Which biaxial strain in the (001) plane gives IrMoO5 (Amm2) a mean nearest-neighbour distance of 1.9293 Å, within 0.0020 Å? Runs with PBE in the unnamed code settle it. The available settings are 0, +1.5, +3 and +4.5 %, and no others can be run.

The search starts at 0 %, with a result of 1.8943 Å. The value so far is too low. Since stretching a crystal usually moves its atoms apart, the next setting is +3 %. It gives 1.9261 Å. The last step moved toward the target but fell short. A run further on, at +4.5 %, gives 1.9304 Å. The result lies within the tolerance, so no further run is needed.